Which of 9 crystals of space group P6_3mc has a density of states near the Fermi level of 0.294 states/eV per atom, within 0.010 states/eV per atom? To answer this, the density of states near the Fermi level is computed with r2SCAN+D3(BJ), using VASP, for one candidate at a time. Before the search, the mean atomic mass of all candidates is known. The values are given below.

| candidate | mean atomic mass (u) |
|---|---|
| MoPI | 84.6 |
| PtTeSe | 133.9 |
| NiS2 | 40.9 |
| SnTeSe | 108.4 |
| NbSi2Bi | 89.5 |
| SnTe2 | 124.6 |
| TiSe2 | 68.6 |
| SnTeS | 92.8 |
| ReTeSe | 130.9 |

Among crystals of space group P6_3mc, a higher mean atomic mass has mostly gone with a higher density of states near the Fermi level in earlier results, and the search makes use of this. Starting with TiSe2, the search obtains a density of states near the Fermi level of 0.258 states/eV per atom. This is too low, so the next candidate should have a higher mean atomic mass: MoPI, with 84.6 u. It gives 0.293 states/eV per atom. That result is within the tolerance, so this is the crystal that was sought.